Selection of crystals that contain aluminium by minimum direct gap

Calculations with PBE+D3(BJ) in GPAW are used to search 12 crystals that contain aluminium for a minimum direct gap of 0.446 eV, within 0.100 eV. One candidate is calculated at a time.

The table below lists the formation energy of each candidate, as known from earlier calculations.

```json
[
  {"candidate": "LaAlO3 (R3m)", "formation energy (eV/atom)": -2.40},
  {"candidate": "LiAlCl4 (P-4m2)", "formation energy (eV/atom)": -1.45},
  {"candidate": "AlP (zinc blende)", "formation energy (eV/atom)": -0.59},
  {"candidate": "AlBiS3 (P3m1)", "formation energy (eV/atom)": -0.73},
  {"candidate": "Al4GaAs5 (Imm2)", "formation energy (eV/atom)": -0.39},
  {"candidate": "AlAuSe2 (Pmn2_1)", "formation energy (eV/atom)": -0.35},
  {"candidate": "AlGa3Sb2P2 (Amm2)", "formation energy (eV/atom)": -0.21},
  {"candidate": "ScAlO3 (P3m1)", "formation energy (eV/atom)": -3.15},
  {"candidate": "Al6Se5S (Cm)", "formation energy (eV/atom)": -0.69},
  {"candidate": "AlCuI3Br (Cm)", "formation energy (eV/atom)": -0.74},
  {"candidate": "AlGa2Sb2As (P3m1)", "formation energy (eV/atom)": -0.17},
  {"candidate": "AlAs (zinc blende)", "formation energy (eV/atom)": -0.41}
]
```

Previous results for crystals that contain aluminium suggest that a higher formation energy is mostly accompanied by a smaller minimum direct gap. The next candidate is chosen on this basis.

The initial candidate is LaAlO3, which gives 1.529 eV.

Since the result exceeds the target, the next candidate should have a higher formation energy. This is AlCuI3Br (-0.74 eV/atom), which gives 0.888 eV.

With the result too high, a candidate with a higher formation energy is selected, namely AlAuSe2 at -0.35 eV/atom. It yields 0.396 eV.

The search is therefore complete, with this crystal as the result after three runs.